### Tuning the Fermi velocity of AlIr (CsCl type) through the pressure

The goal is to find the pressure at which the Fermi velocity of AlIr (CsCl type) comes to 4.715 ×10⁵ m/s, give or take 0.030 ×10⁵ m/s. The tool for this is r2SCAN, run in VASP. Runs were possible at a fixed set of values, namely 0, 4, 8, 12 and 16 GPa.

The search begins at 0 GPa, which gives 4.643 ×10⁵ m/s.

Starting at one end of the range gave a value below the target. The search can now only go in one direction. It continues with 8 GPa. The result there is 4.948 ×10⁵ m/s.

The target is caught between 0 GPa and 8 GPa. So we run at 4 GPa, inside that range. It yields 4.809 ×10⁵ m/s.

The search ends without a match. Settings 0 GPa and 4 GPa are neighbours, and the target of 4.715 ×10⁵ m/s lies between their results. Neither result is within the tolerance, though. The closer of the two is 0 GPa, at 4.643 ×10⁵ m/s. A straight line between them would reach the target at about 1.7 GPa.